Among 9 crystals of space group I4_1md, one is sought whose effective hole mass is 1.7 mₑ, within 0.1 mₑ. Each candidate is calculated in turn, using PBEsol in Quantum ESPRESSO 7.5. The following table collects known values. It lists the band gap of each candidate, as found in earlier calculations.

| candidate | band gap (eV) |
|---|---|
| GeSnO4 | 1.069 |
| HfGeO4 | 1.967 |
| TaN | 0.547 |
| TaRhO4 | 0.975 |
| ZrTiO4 | 2.366 |
| TiSiO4 | 1.562 |
| HfSiO4 | 3.340 |
| Ba2S3 | 1.454 |
| SnSiO4 | 2.373 |

Among crystals of space group I4_1md, the band gap and the effective hole mass mostly rise together. So a larger band gap points to a larger effective hole mass. This guides the next choice. SnSiO4 is the first candidate. Its effective hole mass is 1.4 mₑ. This is too low. So the next candidate should have a larger band gap. It is HfSiO4, with a band gap of 3.340 eV. It gives 1.7 mₑ. That matches the target. No further crystal needs to be checked.